For Ga2In2AsP3 (Pmm2), the strain along [100] under uniaxial stress is sought at which the uniaxial stress equals -2.289 GPa to within 0.200 GPa. The uniaxial stress is calculated with PBEsol using VASP. The accessible settings are limited to -2, -1, +1 and +2 %, and the answer is therefore confined to these values.

At -1 %, the result was -1.051 GPa.

The present result is too high, and because more stretching needs more tensile stress, the appropriate side of the range is clear. The next run, at -2 %, returned -2.154 GPa. The result agrees with the target of -2.289 GPa within the tolerance, so no further runs are needed. The search took two runs.